# The share of In replaced by Ga at which In8SbAsP6 (Cm) attains a specified density

For In8SbAsP6 (Cm), the question is which share of In replaced by Ga yields a density of 4.61 g/cm³, within 0.02 g/cm³. The answer is sought through AM05 calculations performed with SIESTA 5.4.2. Only the settings 0, 25, 62.5, 75 and 100 % are accessible to the calculations.

At 0 %, the initial calculation yields 4.93 g/cm³. An extreme setting was used for the first run, and the resulting value exceeded the target. The remaining settings all lie on one side of it. Of these, 62.5 % came next and gave 4.68 g/cm³. On a linear estimate from the last two runs, about 80 % is required. The run at 75 %, closest to this, gives 4.61 g/cm³. This meets the target within the tolerance. The search concludes after three runs.